**Finding the pressure that gives GeSb2Se4 (I-4m2) a chosen density**

The density of GeSb2Se4 (I-4m2) is to be brought to 6.199 g/cm³, within 0.040 g/cm³, by varying the pressure. Each run is a PBE calculation in VASP 6.6.1. Only the settings 0, 2, 4, 6 and 8 GPa are available for runs.

A first run at 4 GPa yields 6.008 g/cm³. The result so far is too low. As pressure raises the density, the search moves to 6 GPa, which yields 6.178 g/cm³. This lies within the tolerance of the target, so no further run is needed. Total: two runs.